Target maximum gap near the Fermi level: candidates among antimony-doped crystals

The task is to find a maximum gap near the Fermi level of 1.225 eV, within 0.090 eV, among 14 antimony-doped crystals. Candidates are calculated one at a time using PBEsol in GPAW 26.7.0.

For each candidate, the distance to the site's neighbours is known from earlier calculations and is shown below.

| candidate | crystal structure | defect | mean distance to neighbours (Å) |
|---|---|---|---|
| SnF2 | P4_12_12 | Sb-doped, cell of 24 atoms | 2.147 |
| Si3Ge5 | P3m1 | Sb-doped, cell of 32 atoms | 2.617 |
| ZrHfS4 | P2_1/m | Sb-doped, cell of 24 atoms | 2.669 |
| C | diamond | Sb-doped, cell of 32 atoms | 1.922 |
| Si2Ge | P-3m1 | Sb-doped, cell of 24 atoms | 2.588 |
| RbKTiCl6 | F-43m | Sb-doped, cell of 36 atoms | 2.503 |
| PbF2 | fluorite | Sb-doped, cell of 24 atoms | 2.741 |
| Si14GeSn | P-42m | Sb-doped, cell of 32 atoms | 2.588 |
| SnO2 | – | Sb-doped, sheet, cell of 36 atoms | 2.070 |
| Si3Ge5Sn2 | C2 | Sb-doped, cell of 30 atoms | 2.654 |
| ZrHfGe2O8 | I-4m2 | Sb-doped, cell of 36 atoms | 1.933 |
| ZnTe | zinc blende | Sb-doped, cell of 32 atoms | 2.559 |
| Ga5BAs6 | Pmm2 | Sb-doped, cell of 24 atoms | 2.579 |
| GeSe2 | Fdd2 | Sb-doped, cell of 36 atoms | 2.709 |

The choice is guided by earlier results for antimony-doped crystals: where the distance to the site's neighbours is larger, the maximum gap near the Fermi level is mostly smaller.

The first candidate is Sb-doped SnO2, and its maximum gap near the Fermi level comes out as 2.544 eV. The result exceeds the target. We move to a larger distance to the site's neighbours and take Sb-doped ZnTe (2.559 Å), which yields 1.192 eV. This crystal falls within the tolerance and is therefore the match. The search took two runs.